The aim was to find the strain along [001] under uniaxial stress at which the Fermi velocity of Cu3Au (Cu3Au type) reached 8.80 ×10⁵ m/s, within 0.01 ×10⁵ m/s. This was determined by calculations with AM05 in SIESTA. Only the settings 0, +1, +2 and +3 % were open to calculation.

A first calculation at 0 % yielded 8.89 ×10⁵ m/s.

At the outermost setting, the first run had returned a value above the target. The search continued on the one remaining side with +1 %, which gave 8.80 ×10⁵ m/s.

The result lay within the tolerance around the target of 8.80 ×10⁵ m/s, so no further run was made.